The question is which of 10 crystals of space group Immm has a formation energy of -1.58 eV/atom, to within 0.10 eV/atom. Candidates are calculated one after the other with MACE-MPA-0 in MACE.

The mean nearest-neighbour distance of every candidate is known from earlier calculations. The following table collects these values.

```
candidate,mean nearest-neighbour distance (Å)
Y2Sc3N5,2.3020
Hf3SnO8,2.0957
ZrHfGe2S8,2.4357
Zr3HfO8,2.1099
Ti2NbN3,2.1117
Pb3TeSe2,3.1224
ZrRu2N3,2.1309
Zr3SnO8,2.1126
Mg2ZnS3,2.5722
Ti3SnO8,1.9752
```

Earlier results for crystals of space group Immm show that a larger mean nearest-neighbour distance mostly goes with a higher formation energy. This trend guides the choice of candidates. Zr3HfO8 is calculated first. The result is -3.54 eV/atom. Since the result is too low, a candidate with a larger mean nearest-neighbour distance is chosen. Mg2ZnS3 has a mean nearest-neighbour distance of 2.5722 Å and gives -1.11 eV/atom. A linear estimate based on the two most recent results suggests a mean nearest-neighbour distance of about 2.4828 Å. The nearest remaining crystal is ZrHfGe2S8, whose mean nearest-neighbour distance is 2.4357 Å. It gives -0.70 eV/atom. With ZrHfGe2S8, the value moved away from the target instead of toward it. The mean nearest-neighbour distance does not account for everything. The search is continued. Since the result is too high, a candidate with a smaller mean nearest-neighbour distance is chosen. ZrRu2N3 has a mean nearest-neighbour distance of 2.1309 Å and gives -0.22 eV/atom. The result for ZrRu2N3 moved away from the target, against the rule of thumb. The mean nearest-neighbour distance is therefore not all that counts. The search goes on. Since the result is too high, a candidate with a smaller mean nearest-neighbour distance is chosen. Ti2NbN3 has a mean nearest-neighbour distance of 2.1117 Å and gives -1.51 eV/atom. This crystal is therefore the one sought, and the search ends.